## The biaxial strain in the (0001) plane needed for a given Fermi velocity of AlP (NiAs type)

The question here is at which biaxial strain in the (0001) plane the Fermi velocity of AlP (NiAs type) reaches 6.0 ×10⁵ m/s, within 0.1 ×10⁵ m/s. Calculations with PBE in SIESTA answer it. One thing to be aware of is that the setting cannot be varied freely. Runs are possible at -0.5, 0, +0.5 and +1 % and at no other values.

Starting at 0 %, the value is 5.8 ×10⁵ m/s. The value is too low, but a single run cannot show which way the setting should change. A second run at −0.5 % gives 5.6 ×10⁵ m/s.

If the value changed linearly, the target would be reached near +0.50 %. So the next run is at +0.5 %, the nearest setting available, giving 6.1 ×10⁵ m/s. Since this is within the tolerance, the search is finished, with three runs in total.